# Biaxial strain in the (0001) plane as a route to a target mean nearest-neighbour distance in La2SO2 (P-3m1)

The question is at which biaxial strain in the (0001) plane the mean nearest-neighbour distance of La2SO2 (P-3m1) reaches 2.52 Å, within 0.01 Å. Calculations with r2SCAN in VASP 6.6.1 answer it. Calculations are available only at 0, +1.5, +3 and +4.5 %, so the answer must be chosen from these settings.

A first calculation at 0 % yields 2.54 Å.

The opening run, at the outermost setting, returned a value that is too high. The remaining candidates all lie on one side of it, so +3 % follows, with a result of 2.49 Å.

A straight line through the last two runs reaches the target near +1.2 %. The nearest available setting, +1.5 %, gives 2.52 Å.

With this result inside the tolerance, the search stops.